Which of 12 rhenium-doped crystals that contain oxygen has a gap between filled and empty levels of 0.482 eV, to within 0.030 eV? Calculations with PBEsol in the unnamed code, one candidate at a time, answer this.

From previous calculations, the distance to the site's neighbours of each candidate is as follows.

```
candidate  crystal structure                             defect  mean distance to neighbours (Å)
LaYNb2O8                  C2         Re-doped, cell of 24 atoms                            1.890
TaInO4                  P2/c         Re-doped, cell of 24 atoms                            1.966
PbTiO3                  P4mm         Re-doped, cell of 40 atoms                            2.435
SiO2                  P3_221         Re-doped, cell of 27 atoms                            1.870
ZrO2                P4_2/nmc         Re-doped, cell of 48 atoms                            1.993
Bi2SeO2               I4/mmm         Re-doped, cell of 45 atoms                            1.906
LiNbO3                   R3c         Re-doped, cell of 40 atoms                            1.942
ScTaO4                  P2/c         Re-doped, cell of 24 atoms                            1.968
HfO2                P4_2/nmc         Re-doped, cell of 48 atoms                            1.998
LaNbO4                I4_1/a         Re-doped, cell of 48 atoms                            1.851
MgMn2O8                    –  Re-doped, sheet, cell of 33 atoms                            1.729
MgO                rock salt         Re-doped, cell of 54 atoms                            2.179
```

For rhenium-doped crystals that contain oxygen, previous results suggest that the gap between filled and empty levels is usually smaller when the distance to the site's neighbours is larger. This steers the search. We start with Re-doped SiO2, which gives 0.766 eV. Since the value is too high, a crystal with a larger distance to the site's neighbours comes next. That is Re-doped ScTaO4, at 1.968 Å, and it yields 0.161 eV. The linear estimate from the last two results is a distance to the site's neighbours of about 1.916 Å. The closest remaining candidate is Re-doped Bi2SeO2, at 1.906 Å, which gives 0.000 eV. For Re-doped Bi2SeO2, the result moves away from the target, which the rule of thumb did not lead us to expect. Other factors besides the distance to the site's neighbours must play a part, so the search goes on. Since the value is too low, a crystal with a smaller distance to the site's neighbours comes next. That is Re-doped LaYNb2O8, at 1.890 Å, and it yields 0.493 eV. This is the crystal we were looking for, so the search ends here.